## Volume per atom of CrMoS3O3 (Pm) as a function of pressure

Target: volume per atom of CrMoS3O3 (Pm) equal to 18.4 Å³ (tolerance 0.2 Å³). Varied: pressure. Method: PBE+D3(BJ), VASP. Runs exist for 0, 1.5, 3 and 4.5 GPa only. Other settings are not covered.

At 0 GPa, the first calculation yields 20.6 Å³. Value so far: too high. Physically, pressure lowers the volume per atom. The search therefore moves to 3 GPa, with the result 17.3 Å³. Fitting a straight line to the last two results puts the target near 2.0 GPa. The run at 1.5 GPa, the closest available setting, gives 18.5 Å³. This is within the tolerance, and the search ends.